Which of 11 crystals of space group P-1 has a formation energy of -0.56 eV/atom, within 0.07 eV/atom? The formation energy is calculated for one candidate at a time with PBE+D3(BJ) in GPAW.

The table below gives the known mean atomic mass for every candidate.

| candidate | mean atomic mass (u) |
|---|---|
| Pt2Se3S | 109.86 |
| LiAgAu2Cl8 | 66.03 |
| PtSeS | 102.04 |
| TiBr3 | 71.89 |
| In2SeS | 85.17 |
| AsPF10 | 24.66 |
| AgSbCl4 | 61.91 |
| Re3Se4Cl | 113.75 |
| BiPF10 | 35.83 |
| SbI3F8 | 54.54 |
| SbPF10 | 28.56 |

Earlier results for crystals of space group P-1 show that those with a higher mean atomic mass mostly also have a higher formation energy. This relation guides the choice of the next candidate.

Calculation begins with SbI3F8, which gives -1.68 eV/atom. The last value being too low, Pt2Se3S follows, with a higher mean atomic mass of 109.86 u. It returns -0.39 eV/atom. A linear estimate places the target at a mean atomic mass of about 102.57 u. The closest remaining choice, PtSeS with 102.04 u, returns -0.41 eV/atom. The value lies above the target. Moving to a lower mean atomic mass, the next choice is TiBr3 (mean atomic mass: 71.89 u), with the result -1.45 eV/atom. Since the value falls short of the target, the next candidate has a higher mean atomic mass. This is In2SeS (85.17 u), which yields -0.55 eV/atom. This crystal therefore meets the requirement, and the search concludes after five runs.